Which of 8 crystals that contain lithium has a band gap of 3.25 eV, within 0.20 eV? To answer this, we run HSE06 calculations in the unnamed plane-wave code, one candidate at a time. For the geometry, we rely on a prior relaxation with r2SCAN.

For every candidate, the mean atomic mass is already known. The table shows these values.

\begin{tabular}{lrr}
\hline
candidate & structure & mean atomic mass (u) \\
\hline
LiAlO2 & I-42d & 16.48 \\
LiScO2 & P6\_3/mmc & 20.97 \\
LiInTe2 & P3m1 & 94.24 \\
Li2YSbTe2Se2 & P2/m & 79.71 \\
Li2O & antifluorite & 9.96 \\
Li4Co3OF8 & Cm & 23.28 \\
Li3TaSe3S & R3m & 58.84 \\
K2LiSbI6 & Fm-3m & 96.83 \\
\hline
\end{tabular}

Earlier results show a trend for crystals that contain lithium. When their mean atomic mass is higher, their band gap is mostly smaller, so I let this guide the choice.

The search opens with LiAlO2, which gives 6.96 eV.

With the result above the target, we turn to a higher mean atomic mass. The candidate Li2YSbTe2Se2 has a mean atomic mass of 79.71 u and gives 1.09 eV.

From a linear estimate based on the last two results, we expect the target near a mean atomic mass of 56.44 u. The nearest remaining candidate is Li3TaSe3S, at 58.84 u, which yields 3.63 eV.

The search toward the target of 3.25 eV ends without a match. Based on the results and the rule I follow, the mean atomic mass should lie between 58.84 u and 79.71 u, but none of the candidates I have not yet tried falls there. The closest value belongs to Li3TaSe3S: 3.63 eV.